This section describes a search among 12 crystals that contain vanadium for a density of 8.787 g/cm³, with a tolerance of 0.200 g/cm³. Calculations are performed with SevenNet-0 in SevenNet, one candidate at a time.

Known values of the mean atomic mass for the candidates are collected in the table below.

| candidate | structure | mean atomic mass (u) |
|---|---|---|
| V2AlO4 | Imma | 27.55 |
| VCoS4 | Cmmm | 39.69 |
| VMo7N8 | P3m1 | 52.17 |
| Ti2V2Mn2FeCo | P4mm | 52.78 |
| VMoN2 | P4/mmm | 43.73 |
| Zr7VN8 | P-3m1 | 50.10 |
| K2TaVS6 | P4/mmm | 50.24 |
| VW3Si5 | Imm2 | 82.54 |
| TaNbV2O8 | C222 | 41.98 |
| VMn | CsCl type | 52.94 |
| VMnFe4 | P6_3mc | 54.88 |
| HfVB2 | P4/mmm | 62.76 |

For crystals that contain vanadium, it is known from earlier results that a higher mean atomic mass is mostly accompanied by a higher density. This trend is used to select the next candidate.

The first candidate is VCoS4, for which a density of 4.167 g/cm³ is obtained. This result is below the target, so a crystal with a higher mean atomic mass is taken next: VW3Si5, whose mean atomic mass is 82.54 u. It gives 9.980 g/cm³. This result is above the target, so a crystal with a lower mean atomic mass is taken next: VMnFe4, whose mean atomic mass is 54.88 u. It gives 7.771 g/cm³. A linear estimate from the last two results places the target near a mean atomic mass of 67.60 u. The closest remaining candidate is HfVB2, at 62.76 u, which yields 8.476 g/cm³. The search was concluded without a match after four runs. Based on the results obtained and the rule used to guide the search, the sought crystal is expected to have a mean atomic mass between 62.76 u and 82.54 u, but none of the untried candidates falls within this range. The closest result was obtained for HfVB2, with 8.476 g/cm³.